Screening point defects in crystals that contain silicon for a target maximum gap near the Fermi level

LAK calculations in VASP, one candidate at a time, seek a maximum gap near the Fermi level of 1.706 eV (within 0.200 eV) among 10 point defects in crystals that contain silicon.

Earlier calculations give the following values of distance to the site's neighbours for the candidates:

| candidate | crystal structure | defect | mean distance to neighbours (Å) |
|---|---|---|---|
| SiGe3O8 | Cmmm | Bi-doped, cell of 24 atoms | 2.15 |
| BaAlSiH | P3m1 | Sn-doped, +0.5% biaxial strain in the (0001) plane, cell of 36 atoms | 1.92 |
| SrSi6N8 | Imm2 | Ge-doped, cell of 30 atoms | 2.28 |
| SiGe | Amm2 | 25% Sb, +1.5% biaxial strain in the (10-10) plane | 2.62 |
| Mg2SiO4 | spinel | 12.5% Ga | 1.87 |
| BaSi6N8 | Imm2 | C-doped, cell of 30 atoms | 1.77 |
| SiC | P3m1 | 20% P | 1.85 |
| Si2GeSn | R3m | As-doped, cell of 28 atoms | 2.47 |
| Si7Ge | P-43m | As-doped, cell of 32 atoms | 2.44 |
| SiO2 | P3_221 | 16.7% Ga | 1.84 |

For point defects in crystals that contain silicon, earlier results link a larger distance to the site's neighbours mostly to a smaller maximum gap near the Fermi level. The search uses this to choose candidates. First candidate: SiO2 with 16.7% Ga, giving 5.563 eV. Too high. Next is As-doped Si7Ge, whose distance to the site's neighbours is larger at 2.44 Å, giving 0.766 eV. A straight line through the last two points calls for a distance to the site's neighbours of about 2.32 Å. Ge-doped SrSi6N8, whose distance to the site's neighbours is 2.28 Å, comes nearest and gives 1.889 eV. The value falls inside the tolerance, so the search stops with this crystal.